Using VASP with PBE, we search for the pressure at which the volume per atom of Co2Ni2SiGe (P-6m2) equals 10.99 Å³, allowing 0.02 Å³. Runs can be performed at 0, 2, 4, 6 and 8 GPa, but not at any intermediate setting.

A first run at 0 GPa gives 11.31 Å³. Because pressure lowers the volume per atom, a value that is too high points toward 2 GPa. That run gives 11.20 Å³. A straight line through the last two runs reaches the target at about 5.8 GPa. The nearest available setting, 6 GPa, gives 11.00 Å³. The result falls within the tolerance, and no further runs are needed.